# Finding a crystal with a chosen band gap among single layers that contain oxygen

Which of 8 single layers that contain oxygen has a band gap of 2.38 eV, within 0.06 eV? To answer this, candidates are calculated one after another with r2SCAN+SOC in the unnamed code.

Earlier calculations provide the mean nearest-neighbour distance of each candidate, as listed below.

```
candidate  mean nearest-neighbour distance (Å)
CrMoO6                                   1.690
WO2                                      2.035
TaO2                                     2.070
MoO2                                     2.026
Au2SO4                                   1.645
WMoO6                                    1.767
Cu2SO4                                   1.586
MoTeO6                                   1.812
```

The choice was guided by earlier results for single layers that contain oxygen, among which those with a larger mean nearest-neighbour distance mostly have a smaller band gap.

1. For the first candidate, Au2SO4, the result is 2.02 eV.
2. Since the value is too low, the next candidate is Cu2SO4, with a smaller mean nearest-neighbour distance of 1.586 Å. Its result is 2.40 eV.

The result matches the target of 2.38 eV within the tolerance, so this crystal is the one sought.